The task is to locate the strain along [010] under uniaxial stress at which SiO2 (C222_1) reaches a volume per atom of 14.78 Å³, with a tolerance of 0.02 Å³. Calculations were done with SevenNet-0+D3(BJ) in SevenNet 0.13.0. Runs are available only at -1.5, 0, +1.5 and +3 %.

First, at 0 %: 14.61 Å³. At this stage the value is too low. Given that stretching a crystal usually gives it more volume, +3 % is the setting to try. It returns 14.96 Å³. A straight line through the last two runs reaches the target at about +1.5 %. The nearest available setting is +1.5 %, which gives 14.78 Å³. This lies within tolerance of the target of 14.78 Å³, and the search ends after three runs.

Each run discussed so far appears in the following table, listed in the order it was made.

```
strain (%)	volume per atom (Å³)
0	14.61
3	14.96
1.5	14.78
```